This report covers a search for the biaxial strain in the (100) plane that gives Cd4TeSe3 (Cm) a volume per atom of 30.1 Å³ within 0.1 Å³, based on PBEsol calculations in VASP. The search is confined to -1.2, 0, +1.2 and +2.4 %, since runs are possible at these settings only.

Run 1 at −1.2 %: 29.3 Å³. The result so far is too low, and stretching a crystal usually gives it more volume. On that basis the search continues with 0 %, which returns 29.7 Å³. Fitting a straight line to the last two results puts the target near +1.2 %. A run at +1.2 %, the nearest available setting, yields 30.1 Å³. That meets the target of 30.1 Å³ within the set tolerance, so no further runs are needed.